Here we search 12 crystals with the Heusler structure for one with an elastic constant C11 of 135.82 GPa, with a tolerance of 9.00 GPa. Each step is a PET-OMat-S calculation in UPET for a single candidate.

The following table collects the mean nearest-neighbour distance of each candidate from earlier calculations.

| candidate | mean nearest-neighbour distance (Å) |
|---|---|
| Li2AgAu | 2.725 |
| ScInPd2 | 2.852 |
| CrCo2Si | 2.441 |
| MnGaNi2 | 2.506 |
| Ta2CoMo | 2.731 |
| CoAg2Pb | 2.916 |
| Mn2FeCo | 2.445 |
| LiIn2Pd | 2.867 |
| AuPd2Ge | 2.764 |
| Ti2NbPt | 2.756 |
| Ac2ZnHg | 3.454 |
| AgPd2Ge | 2.748 |

When we look at earlier results for crystals with the Heusler structure, a larger mean nearest-neighbour distance tends to go with a lower elastic constant C11. That gives us a sensible way to choose.

Our first calculation is for Ta2CoMo, with a result of 311.75 GPa.

We are above the target, so we go to CoAg2Pb, whose mean nearest-neighbour distance of 2.916 Å is larger. This gives 63.78 GPa.

From a linear estimate through the last two points, the target lay near a mean nearest-neighbour distance of 2.862 Å. The nearest candidate left was LiIn2Pd, with 2.867 Å. Its result was 79.21 GPa.

We are below the target, so we go to Ti2NbPt, whose mean nearest-neighbour distance of 2.756 Å is smaller. This gives 273.17 GPa.

If the mean nearest-neighbour distance and the result were linked by a straight line, the target would sit at about 2.835 Å. We choose ScInPd2, whose mean nearest-neighbour distance of 2.852 Å is closest, and get 136.53 GPa.

We are now close enough to the target of 135.82 GPa, and this crystal is the one we wanted.